The volume per atom of Al6GaN7 (R3m) is to be brought to 10.42 Å³, within 0.02 Å³, by a suitable choice of biaxial strain in the (0001) plane. The calculations use SevenNet-l3i5+D3(BJ) in SevenNet 0.13.0. Calculations can be run only at the settings -1, -0.5, 0, +0.5 and +1 %, so the answer has to be taken from among these values.

The search starts at 0 %, with a result of 10.58 Å³.

It is known that stretching a crystal usually gives it more volume. As the value obtained so far is too high, the search moves to -1 %, and the result there is 10.42 Å³.

This is close enough to the target to fall within the tolerance, and the search finishes with two runs.